# Tuning the mean nearest-neighbour distance of PdPtTe2 (P-3m1) by pressure

To pin down the pressure at which PdPtTe2 (P-3m1) had a mean nearest-neighbour distance of 2.774 Å, within 0.001 Å, a series of PBEsol runs was made in ABINIT. Only a fixed set of settings was available for the simulations: 0, 1, 2, 3 and 4 GPa.

The initial run was made at 0 GPa and gave 2.789 Å.

The value so far was too high. Since pressure usually brings the atoms closer together, the next run used 1 GPa, which gave 2.782 Å.

Fitting a straight line to the last two runs gave an estimate of about 2.1 GPa. The closest available setting was 2 GPa, and it yielded 2.776 Å.

Since the last step had not gone far enough, a run at 4 GPa followed. It gave 2.764 Å.

The target lay between the results at 2 GPa and 4 GPa, so the next run was at 3 GPa, between them. It gave 2.770 Å.

No setting hit the mark. The neighbours 2 GPa and 3 GPa bracketed 2.774 Å, yet both missed by more than the tolerance allowed. Of the two, 2 GPa came closest, with 2.776 Å, and a straight line through both results crossed the target near 2.3 GPa.